**Finding the biaxial strain in the (11-20) plane at which ZnS (P6_3mc) reaches a wanted minimum direct gap**

For ZnS (P6_3mc), we ask which biaxial strain in the (11-20) plane gives a minimum direct gap of 1.88 eV, with a tolerance of 0.02 eV, and answer it with LDA runs in SIESTA. Before the calculations, the structures were relaxed using HSE06. Runs can be performed at -2.4, -1.2, 0, +1.2 and +2.4 %, but not at any intermediate setting.

Starting at 0 %, we obtain 2.03 eV.

That is above the target. A second run, at +1.2 %, gives 1.88 eV and shows the direction.

This matches the target of 1.88 eV within the tolerance, so the search ends.